This entry identifies which of 8 crystals that contain gold has a minimum direct gap of 0.30 eV, within 0.04 eV. It calculates the minimum direct gap for one candidate at a time with SCAN in GPAW 26.7.0.

The table below lists the volume per atom for each candidate, taken from earlier calculations.

| candidate | volume per atom (Å³) |
|---|---|
| Li3AuO (Pm-3m) | 12.2 |
| Rb3AuO (Pm-3m) | 33.2 |
| Au2GeS3 (Cc) | 22.6 |
| ZrInAu (half-Heusler) | 22.1 |
| TiInAu (half-Heusler) | 20.3 |
| Na3AuO (Pm-3m) | 18.6 |
| HfInAu (half-Heusler) | 21.6 |
| GaAuS2 (I-42d) | 21.1 |

In earlier results for crystals that contain gold, the minimum direct gap is mostly smaller when the volume per atom is larger. The candidates are chosen with this in mind.

1. A calculation for Li3AuO, the first candidate, gives a minimum direct gap of 1.57 eV.
2. The result exceeds the target. The search moves to a larger volume per atom and takes ZrInAu (22.1 Å³), which gives 0.98 eV.
3. The value is too high, so Rb3AuO, with a larger volume per atom of 33.2 Å³, comes next and gives 0.30 eV.

This crystal meets the target of 0.30 eV, so no further candidate follows.